Selection by effective electron mass among crystals of four elements

Among 13 crystals of four elements, the one with an effective electron mass of 0.21 mₑ, within 0.04 mₑ, is sought. Candidates are calculated one after another with PBEsol, using Quantum ESPRESSO. Earlier calculations give the following values of minimum direct gap for the candidates.

| candidate | structure | minimum direct gap (eV) |
|---|---|---|
| AlCuAsCl | R3m | 1.0 |
| Na2ZnGeO4 | C222_1 | 2.7 |
| Zn2Cd4Te5Se | Pmm2 | 0.6 |
| LiZnPO4 | I-4 | 5.1 |
| Sc2Al3InN6 | P-3m1 | 1.9 |
| Y2Sc5InN8 | C222 | 0.4 |
| HfSi3Ge2N8 | C2 | 1.9 |
| Cd2PbTe2Se | Cm | 0.9 |
| Sc2GaInO6 | P-6m2 | 2.6 |
| SiGeAs2O | Cc | 1.0 |
| TaNbAl2O8 | Imm2 | 2.3 |
| HfTiPb2O6 | R3m | 2.7 |
| ZnAgPO4 | I-4 | 2.3 |

Previous results for crystals of four elements show minimum direct gap and effective electron mass rising together in most cases, those with a larger minimum direct gap having a larger effective electron mass. This was used to direct the search.

For the first candidate, Zn2Cd4Te5Se, the effective electron mass comes out as 0.06 mₑ. Since the result is too low, AlCuAsCl is chosen next for its larger minimum direct gap of 1.0 eV. Its calculated value is 0.19 mₑ. As the result lies within the tolerance, the search ended with this crystal.